Among 14 crystals of space group P-3m1, the aim is to find a crystal with a mean nearest-neighbour distance of 2.586 Å, within 0.030 Å. Each candidate is calculated in turn, using PET-MAD-S 1.6 in UPET.

The mean atomic mass of every candidate is already known and is listed in the table below.

| candidate | mean atomic mass (u) |
|---|---|
| YGa2N3 | 45.1 |
| YIn2N3 | 60.1 |
| ZrTiTaN3 | 60.3 |
| Ge3SeS2 | 60.2 |
| Hf3TaNb2C6 | 81.2 |
| Cd3TeS2 | 88.2 |
| RbKZrF6 | 36.6 |
| Ti6CN5 | 30.8 |
| Zr3C2 | 59.5 |
| ScAl2Ru3 | 67.0 |
| Ba2MgBr6 | 86.5 |
| SnP | 74.8 |
| YAl2N3 | 30.8 |
| AlCu2Ru | 63.8 |

Among crystals of space group P-3m1, earlier results show that those with a higher mean atomic mass mostly have a larger mean nearest-neighbour distance. This guides the choice of the next candidate. The first candidate is Ba2MgBr6, whose mean nearest-neighbour distance comes out as 3.020 Å. This is too high, so the next candidate should have a lower mean atomic mass. The choice is Zr3C2, whose mean atomic mass is 59.5 u, and it gives 2.294 Å. The linear estimate from the last two results is a mean atomic mass of about 70.4 u. Among those left, ScAl2Ru3 lies closest (67.0 u) and gives 2.618 Å. A straight line through the last two results puts the target at a mean atomic mass of about 66.3 u. Of the remaining candidates, AlCu2Ru comes closest with 63.8 u, and it gives 2.586 Å. With this value the crystal meets the requirement, and no further candidates need to be calculated.